**Finding a target formation energy among crystals that contain hafnium**

We look for a crystal with a formation energy of -2.88 eV/atom, allowing 0.10 eV/atom, among 10 crystals that contain hafnium. One candidate at a time is calculated with r2SCAN in VASP 6.6.1. Values of the mean nearest-neighbour distance for all candidates, known from earlier calculations, are given here.

| candidate | structure | mean nearest-neighbour distance (Å) |
|---|---|---|
| HfSiO4 | P-6m2 | 1.6929 |
| HfMoSiC | R3m | 2.2918 |
| Zr2HfPb3Se9 | P3m1 | 2.6551 |
| HfCdN2 | I4_1/amd | 2.2089 |
| Hf3VC2N2 | R3m | 2.1968 |
| Ca3Hf3Pb2C2 | P-4m2 | 2.5099 |
| Hf2Sn2TeS7 | Cm | 2.5615 |
| HfTi5Ge4 | P4/m | 2.6067 |
| Zr2HfPb3S9 | P3m1 | 2.5308 |
| Hf2SnPb3O9 | Cm | 2.1131 |

Within crystals that contain hafnium, the formation energy has mostly been higher where the mean nearest-neighbour distance is larger, according to earlier results. This rule, limited to crystals that contain hafnium, steers the choice of candidates.

For HfMoSiC, the first candidate, the calculated formation energy is -0.42 eV/atom. The value is too high. A smaller mean nearest-neighbour distance should help, so HfSiO4 (1.6929 Å) is next. Its result is -3.30 eV/atom. The value is too low. A larger mean nearest-neighbour distance should help, so Hf2SnPb3O9 (2.1131 Å) is next. Its result is -2.45 eV/atom. The search stops here without a result. Applied to the results so far, the rule used in this search narrows the mean nearest-neighbour distance of the wanted crystal to the interval from 1.6929 Å to 2.1131 Å. No untried candidate lies in that interval. The closest computed value is -3.30 eV/atom, which is that of HfSiO4.